Dependence of the density of Mg3ZnO4 (Pm-3m) on strain along [111] under uniaxial stress

This section determines the strain along [111] under uniaxial stress at which the density of Mg3ZnO4 (Pm-3m) reaches 4.44 g/cm³, within 0.01 g/cm³. The question is answered by calculations with PET-MAD-S 1.6 in UPET. The set of permitted settings comprises -1.2, 0, +1.2 and +2.4 % and nothing beyond these.

An initial calculation at 0 % yields 4.47 g/cm³.

It is known that stretching a crystal usually lowers its density. As the value at this stage is too high, the search proceeds to +2.4 %, which gives 4.40 g/cm³.

Drawing a straight line through the two most recent runs gives an estimate of about +1.0 %. Of the available settings, +1.2 % lies nearest, and the run there gives 4.44 g/cm³.

With this result the target of 4.44 g/cm³ is met within the tolerance, and the search is complete.

The runs described above are listed in the following table in the order in which they were carried out.

```
strain (%)  density (g/cm³)
0                      4.47
2.4                    4.40
1.2                    4.44
```